### A search among crystals that contain iron for a given formation energy

We searched among 11 crystals that contain iron for one with a formation energy of −1.4848 eV/atom, within 0.1000 eV/atom, calculating the formation energy with PBEsol in GPAW for one candidate at a time.

The table below gives the known mean atomic mass for every candidate.

| candidate | mean atomic mass (u) |
|---|---|
| RbFeF4 (P4/mmm) | 36.2 |
| Fe2PtIr (P4/mmm) | 124.7 |
| AlIn2FeO6 (C2/m) | 40.8 |
| Sc3AlFe2O9 (Cmmm) | 27.8 |
| Mg3FeF8 (Cmmm) | 23.4 |
| FeMoB2 (Pmc2_1) | 43.4 |
| FeCo (P2/c) | 57.4 |
| Ba2MnFeO6 (P4/mmm) | 48.1 |
| Fe4Ni (I4/m) | 56.4 |
| FeCo (Pmm2) | 57.4 |
| FeSb2 (Pnnm) | 99.8 |

Among crystals that contain iron, earlier results indicate that a higher mean atomic mass is mostly accompanied by a higher formation energy. This relation was used to select the next candidate. The first candidate, Fe2PtIr, gives a formation energy of −0.1174 eV/atom. The value exceeds the target, and we therefore selected FeSb2, whose mean atomic mass of 99.8 u is lower. Its calculation gives −0.1084 eV/atom. The result for FeSb2 did not follow the expected trend and moved away from the target, a reminder that the mean atomic mass is not all that matters. The search went on from there. As the value lies above the target, the search continued with FeCo (P2/c), which has a lower mean atomic mass of 57.4 u and gives 0.0246 eV/atom. Contrary to the rule of thumb, the result for FeCo (P2/c) moved away from the target, indicating that the mean atomic mass is not the sole factor, and the search continued with the remaining candidates. As the value lies above the target, the search continued with Mg3FeF8, which has a lower mean atomic mass of 23.4 u and gives −3.0844 eV/atom. A straight line through the last two results puts the target at a mean atomic mass of about 40.9 u. Of those left, AlIn2FeO6 comes nearest (40.8 u), and it gives −1.4815 eV/atom. The crystal thus meets the target of −1.4848 eV/atom within the tolerance and is the one the search was aimed at.